# Share of Te replaced by Se as a means of adjusting the volume per atom of Ge2BiSbTe5 (Cm)

The aim was to find the share of Te replaced by Se that brings the volume per atom of Ge2BiSbTe5 (Cm) to 33.1 Å³, within 0.2 Å³. The calculations used MACE-MPA-0 in MACE. No setting other than 0, 20, 60, 80 and 100 % is accessible to the calculations.

The first run, at 100 %, gave 29.0 Å³. Starting at the limit of the range, the first run gave too low a value. The remaining settings all lie on one side of it. Of these, 60 % comes next. Its run gives 30.2 Å³.

The direction was right, but the step too small. We therefore continued to 20 % and obtained 32.3 Å³. A linear estimate from the last two runs places the target near 5 %. We used the nearest available setting, 0 %, and obtained 33.2 Å³. This lies within the tolerance of the target value. No further runs are needed.